### The pressure at which B2AsN (P-4m2) attains a given mean nearest-neighbour distance

Calculations with revTPSS in VASP 6.6.1 serve to find the pressure at which the mean nearest-neighbour distance of B2AsN (P-4m2) equals 1.762 Å within 0.001 Å. No settings other than 0, 3, 6 and 9 GPa were accessible to the calculations.

A first calculation at 0 GPa gives 1.780 Å. It is known that pressure usually brings the atoms closer together. As the current value is too high, the next run uses 3 GPa and gives 1.771 Å.

A straight line through the last two runs reaches the target at about 6.0 GPa. The nearest available setting, 6 GPa, gives 1.762 Å. This falls within the tolerance, which concludes the search.